The density of states near the Fermi level of PdSe2 (CdI2 type) was calculated with VASP at the rMS-RPBEl level for several values of the share of Se replaced by S, until a value of 0.33 states/eV per atom was reached within 0.01 states/eV per atom. The crystal structures had been relaxed beforehand with r2SCAN+D3(BJ). Only the settings 0, 12.5, 50, 87.5 and 100 % could be sampled in the calculations.

At 100 %, a value of 0.27 states/eV per atom was obtained. The first run was performed at an end of the range of settings and fell short of the target. The remaining candidates therefore lay on one side only, and the calculation was repeated with 87.5 %, giving 0.29 states/eV per atom.

The target is reached at about 62 % according to a straight line through the last two results. At 50 %, the closest available setting, 0.33 states/eV per atom was found. With this value, the target is reproduced within the tolerance, and the search was terminated.